## Searching among crystals of space group P2_1 that contain oxygen for a target band gap

To find the crystal among 9 crystals of space group P2_1 that contain oxygen whose band gap is 3.023 eV, within 0.200 eV, the candidates were calculated one by one with VASP 6.6.1 at the PBEsol level. Earlier calculations provide the mean nearest-neighbour distance of all the candidates, and these values are collected in the following table.

```
candidate	mean nearest-neighbour distance (Å)
ZrHfTi2O8	1.952
NbVO4	1.974
ScTaO4	2.013
TiVO4	1.891
LuNbO4	2.010
SiAsPO7	1.615
SiO2	1.615
HfNbO4	2.047
Mg2AlInP2O10	1.667
```

Among crystals of space group P2_1 that contain oxygen, previous results suggest that when the mean nearest-neighbour distance is larger, the band gap is mostly smaller, so this relation was used to select candidates.

The first candidate is TiVO4, whose band gap comes out as 0.000 eV. Since the result is too low, I chose a crystal with a smaller mean nearest-neighbour distance next, namely SiAsPO7 (1.615 Å), and it gives 3.142 eV. As this falls within the allowed deviation from 3.023 eV, this crystal is the one that was sought, and the search stopped here.